The task is to find, among 11 crystals that contain tantalum, a crystal with a density of states near the Fermi level of 0.430 states/eV per atom, within 0.030 states/eV per atom. Candidates are calculated one at a time with PBEsol in FLEUR. Structural relaxation preceded these calculations and was carried out with PBE. For every candidate, the mean atomic mass is known in advance, as listed here.

| candidate | mean atomic mass (u) |
|---|---|
| Ta3Mn3Sn2 (P-6m2) | 118.14 |
| Ta3WC2N2 (Cm) | 97.34 |
| TaPdGe (P4/nmm) | 120.00 |
| TaRu (P4/mmm) | 141.01 |
| TaAu7 (Im-3m) | 194.97 |
| Ta2CN (P-6m2) | 96.98 |
| TaGe (P6_3/mmc) | 126.79 |
| Ti2TaMoSi4 (Pmm2) | 60.62 |
| Ta2Co3Ru3 (Pmmm) | 105.24 |
| TaAl2 (P6/mmm) | 78.30 |
| TaO2 (P4_2/mnm) | 70.98 |

Earlier results for crystals that contain tantalum show that a higher mean atomic mass mostly comes with a higher density of states near the Fermi level. This trend guides the choice of candidates.

The calculation for TaPdGe, chosen first, gives a density of states near the Fermi level of 0.676 states/eV per atom.

The value lies above the target, so Ta2CN, whose mean atomic mass is lower at 96.98 u, is calculated next. It gives 0.522 states/eV per atom.

A linear estimate based on the last two results points to a mean atomic mass of about 83.23 u, and TaAl2, the nearest remaining candidate at 78.30 u, yields 0.657 states/eV per atom.

The result of TaAl2 did not follow the working rule and moved away from the target. Other factors besides the mean atomic mass are involved, and further candidates are calculated. Since the value exceeds the target, a crystal with a lower mean atomic mass is chosen next. This is Ti2TaMoSi4, at 60.62 u, which gives 0.440 states/eV per atom.

The result agrees with the target of 0.430 states/eV per atom within the tolerance. The search ends with this crystal.